Using pressure to adjust the mean nearest-neighbour distance of Li3Sb (Fm-3m)

The question is this. At which pressure does the mean nearest-neighbour distance of Li3Sb (Fm-3m) reach 2.76 Å, within 0.01 Å? We answer it with calculations using r2SCAN in GPAW 26.7.0. Not every setting can be computed. The runs are limited to 0, 1.5, 3 and 4.5 GPa.

We start at 4.5 GPa. The result is 2.74 Å. Here the result is too low. Since pressure usually brings the atoms closer together, we can tell where to look rather than guess. The next run uses 3 GPa, and it yields 2.77 Å. That value is near enough to the target, so we stop after two runs. An interpolation between the runs puts the exact value of 2.76 Å at about 3.50 GPa.